Calculations with LDA in CP2K were used to find the strain along [11-20] under uniaxial stress that brings the uniaxial stress of AlGaCu2O4 (P-3m1) to -1.1 GPa within 0.2 GPa. The computed settings are restricted to -1, -0.5, +0.5 and +1 %.

The initial calculation at +1 % yields 2.4 GPa. It is known that more stretching needs more tensile stress. As the value so far is too high, the next run used -0.5 % and yielded -1.2 GPa. This meets the target within the tolerance, so the search terminates.